# A crystal with a chosen refractive index among crystals that contain hafnium

The question is which of 15 crystals that contain hafnium has a refractive index of 2.194, to within 0.020. We answer it with PBE calculations in VASP 6.6.1, one candidate at a time. Earlier calculations report the minimum direct gap of all candidates, and the table below summarises these values.

| candidate | structure | minimum direct gap (eV) |
|---|---|---|
| ZrHfGeO6 | P3m1 | 2.25 |
| HfGeO4 | Pnc2 | 3.04 |
| ZrHfO4 | P-42_1m | 3.73 |
| HfSiO4 | I4_1md | 3.24 |
| HfTeO4 | Cmmm | 1.80 |
| ZrHfTi2O8 | Imm2 | 2.47 |
| Hf2SiSnO8 | P2 | 3.70 |
| Sr2HfTiO6 | Fm-3m | 2.47 |
| BaSrZrHfO6 | Pmmm | 3.46 |
| HfTiO4 | I-4m2 | 2.47 |
| BaSrHf2O6 | I-42m | 3.85 |
| Zr3HfO8 | I-42m | 4.22 |
| HfSi3O8 | P3 | 5.01 |
| MgHfO3 | R3m | 2.64 |
| Hf2GeN4 | I-42d | 1.72 |

For crystals that contain hafnium, earlier results link a larger minimum direct gap to a lower refractive index in most cases, which directs the search. For BaSrZrHfO6, the first candidate, we obtain a refractive index of 2.148. The value falls short of the target, and we choose HfSiO4, whose minimum direct gap is smaller at 3.24 eV. It gives 2.079. With HfSiO4, the result moves the wrong way, against the rule of thumb. This means minimum direct gap does not account for everything, and we go on with the search. Being below the target, this points to a crystal with a smaller minimum direct gap, and HfGeO4, at 3.04 eV, yields 2.185. With this result, the search finds the crystal that matches the target of 2.194.